A search was made among 13 crystals of space group Cm for a maximum zone-centre phonon frequency without LO shift of 183.83 cm⁻¹, within 10.00 cm⁻¹, with each candidate calculated in turn using PET-OMat-S+D3(BJ) in UPET. Previously calculated values of the volume per atom for the candidates were as follows.

| candidate | volume per atom (Å³) |
|---|---|
| Al4B3P7 | 16.06 |
| BeCd5SeS5 | 23.52 |
| GaInTeSe | 30.35 |
| NbBr2Cl2 | 27.21 |
| Ga2TeSe | 27.30 |
| ZnAlCuSe3 | 21.79 |
| MnCdS2 | 23.08 |
| W4TeSe7 | 20.62 |
| AlGa2SbP2 | 22.71 |
| Hf3Se5S | 23.88 |
| Cd5HgTe3Se3 | 31.78 |
| LaSc5GaN7 | 12.10 |
| GaIn3Se3S | 27.29 |

Earlier work on crystals of space group Cm had shown a general tendency for a larger volume per atom to accompany a lower maximum zone-centre phonon frequency without LO shift, and the search followed this tendency.

The search began with Al4B3P7, which gave a maximum zone-centre phonon frequency without LO shift of 717.01 cm⁻¹.

The value lay above the target, so the search moved to a larger volume per atom. For Cd5HgTe3Se3, with 31.78 Å³, the calculation gave 179.51 cm⁻¹.

The crystal was therefore the one sought, and the search concluded.